One candidate at a time, the degree of spin polarisation near the Fermi level of 9 crystals of space group Pmm2 is calculated with TPSS in VASP 6.6.1 until one comes to 42 %, within 1 %. Geometries were taken from a prior relaxation with PBE. The table below lists the mean atomic mass already known for each candidate.

```
candidate	mean atomic mass (u)
Fe3Co5	58
MnCoNi4Pt2	92
MnNi4PdPt2	98
FeNi6Pt	75
MnFeNi4Pt2	92
Fe3Ni5	58
Fe2Ni2PdPt3	115
Fe2Co3Ni2Pd	64
MnNi4Pt2Ru	98
```

For crystals of space group Pmm2, previous results link a higher mean atomic mass to a lower degree of spin polarisation near the Fermi level in most cases, which informs the next choice.

For Fe3Co5, the first candidate, the degree of spin polarisation near the Fermi level comes out as 58 %.

The value is above the target, so FeNi6Pt comes next. Its mean atomic mass, 75 u, is higher, and its result is 73 %.

The result for FeNi6Pt lies further from the target, although the mean atomic mass suggested otherwise. The search continues with this in mind. To bring the value down, MnNi4PdPt2 is taken next, with a higher mean atomic mass of 98 u. It gives 42 %.

This crystal meets the criterion, so no further candidates are checked.